# Searching among crystals that contain zinc for a crystal with a chosen density

Among 12 crystals that contain zinc, one with a density of 3.72 g/cm³ within 0.10 g/cm³ is sought. The calculations use PET-MAD-S 1.6+D3(BJ) in UPET 0.3.1, one candidate at a time. The table gives the known mean atomic mass of every candidate.

\begin{tabular}{lrr}
\hline
candidate & structure & mean atomic mass (u) \\
\hline
ZnMoN2 & P6\_3/mmc & 47.3 \\
ZnCo2S4 & spinel & 44.5 \\
NaZnAs & P4/nmm & 54.4 \\
HgZnTe2 & R3m & 130.3 \\
Zn4HgTe5 & Imm2 & 110.0 \\
ZnHgTeSe & Pmm2 & 118.1 \\
ZnSnO2 & Pmm2 & 54.0 \\
Na4ZnCdS4 & I222 & 39.8 \\
LiZnP & half-Heusler & 34.4 \\
MgZn4Se4S & Imm2 & 63.4 \\
Mg3ZnF8 & Immm & 24.2 \\
ZnCO3 & R-3c & 25.1 \\
\hline
\end{tabular}

In earlier results for crystals that contain zinc, mean atomic mass and density mostly rise together: a higher mean atomic mass goes with a higher density. This guides the choice.

The search begins with ZnMoN2, which gives 8.17 g/cm³.

Too high. Next is Mg3ZnF8, whose mean atomic mass of 24.2 u is lower, with a result of 3.69 g/cm³.

The target of 3.72 g/cm³ is met by Mg3ZnF8, with 3.69 g/cm³, after two runs.